**Finding the share of Si replaced by Ge that gives Si3N4 (Fd-3m) the wanted maximum zone-centre vibration frequency**

For Si3N4 (Fd-3m), I look for the share of Si replaced by Ge that brings the maximum zone-centre vibration frequency to 828.86 cm⁻¹, with a tolerance of 6.00 cm⁻¹. Each run is a PBEsol calculation in VASP 6.6.1. The settings at which I am able to carry out runs are 0, 33.3, 66.7, 83.3 and 100 %.

My first run is at 0 %. The result is 953.23 cm⁻¹. My first run used a setting at the end of the range, and its value came out too high. Only settings on one side remain, so I try 33.3 % next, which gives 927.06 cm⁻¹.

Going in the same direction, I try 66.7 % next, since the last step did not go far enough. It gives 873.03 cm⁻¹. A linear estimate based on the last two runs gives about 94 %. Since 100 % is the nearest setting available, I run it and find 825.36 cm⁻¹. At 100 % the value is 825.36 cm⁻¹, which meets the target of 828.86 cm⁻¹. This took four runs.